Among 13 crystals that contain tin, one with a band gap of 1.195 eV, within 0.030 eV, was sought. Each candidate was calculated in turn with G0W0@PBE in ABINIT 10.8.3. The crystal structures had been relaxed with PBE+D3(BJ) beforehand.

For all candidates the mean atomic mass was known in advance:

| candidate | mean atomic mass (u) |
|---|---|
| SnSeS (P6_3mc) | 77 |
| TiSnS4 (P-3m1) | 49 |
| ZrSnSe3S (P3m1) | 80 |
| ZrSnS4 (P3m1) | 56 |
| SnSeS (P-3m1) | 77 |
| TiSnS4 (P3m1) | 49 |
| HfSnSe4 (P-3m1) | 102 |
| Sn2Se3S (P3m1) | 84 |
| SnPbO2 (P4mm) | 89 |
| ZrSnSe4 (P3m1) | 88 |
| PtSnS4 (P-3m1) | 74 |
| HfSnS4 (P-3m1) | 71 |
| ZrSnSe4 (P-3m1) | 88 |

Among crystals that contain tin, earlier results had shown that the band gap was mostly smaller where the mean atomic mass was higher. The candidates were picked with this in mind. The calculation for HfSnS4, taken first, gave 1.818 eV. Since the value exceeded the target, HfSnSe4, with its higher mean atomic mass of 102 u, was taken next, giving 0.910 eV. By a straight line through the last two points, the target lay at a mean atomic mass of about 92 u. Among the remaining candidates SnPbO2 was nearest (89 u) and gave 0.967 eV. The value was below the target. A lower mean atomic mass was needed, and SnSeS (P6_3mc), at 77 u, gave 1.175 eV. That result was within the tolerance, and the search among the crystals ended with this one.